There are 10 films with (110) faces that contain hydrogen to choose from. We want one whose ionisation energy is 5.209 eV, to within 0.090 eV. The ionisation energy is calculated for each candidate in turn, with VASP at the HSE06 level. Before these calculations, all structures had been relaxed with PBEsol.

The table below shows the band gap for each candidate. These values come from earlier calculations.

| candidate | crystal structure | film | band gap (eV) |
|---|---|---|---|
| LiAlH4(110) | P-43m | 14.2 Å | 4.64 |
| LiTeH(110) | Pmc2_1 | 11.2 Å | 3.26 |
| NaHO(110) | P2_1/m | 9.4 Å | 4.26 |
| KHS(110) | P2_1/m | 9.5 Å | 4.24 |
| Ba2PtH6(110) | Cmce | 5.4 Å | 2.94 |
| YbH2(110) | Pnma | 7.4 Å | 3.60 |
| CaH2(110) | fluorite | 5.7 Å | 2.48 |
| Mg3HF5(110) | – | 10 Å, H at the surface | 4.90 |
| CaHF(110) | half-Heusler | 11.5 Å | 4.79 |
| Cs2PtH2Br4(110) | – | 8 Å, H at the surface | 3.70 |

Among films with (110) faces that contain hydrogen, a larger band gap mostly goes with a higher ionisation energy. This comes from earlier results. It helps us pick the next candidate.

Candidate 1 is KHS(110). It gives 5.363 eV.

Above target. The next choice is YbH2(110), with a smaller band gap of 3.60 eV. Its result is 5.234 eV.

This crystal matches the target within the tolerance. The search is done.